# Finding a crystal with a wanted band gap among crystals of space group I-4

The question is which of 8 crystals of space group I-4 reaches a band gap of 0.6 eV, with a tolerance of 0.1 eV. PBEsol+SOC calculations in GPAW 26.7.0 test one candidate at a time. Before these calculations, all structures had been relaxed with HSE06. Known for all candidates is the mean atomic mass, listed here:

| candidate | mean atomic mass (u) |
|---|---|
| AlGaAg2Se4 | 79 |
| Al4InSb4P | 74 |
| AlGaAu2Se4 | 101 |
| InB4Sb4P | 68 |
| AlGaCu2Se4 | 67 |
| GeSnSe4 | 85 |
| Ga4InSb4P | 91 |
| Li2AlGaSe4 | 53 |

The choice rests on earlier results for crystals of space group I-4, in which a higher mean atomic mass mostly comes with a smaller band gap.

Ga4InSb4P comes first. Its band gap is 0.0 eV.

The value falls short, so the next candidate has a lower mean atomic mass: AlGaAg2Se4 (79 u), giving 0.6 eV.

This crystal meets the target within the tolerance, which ends the search.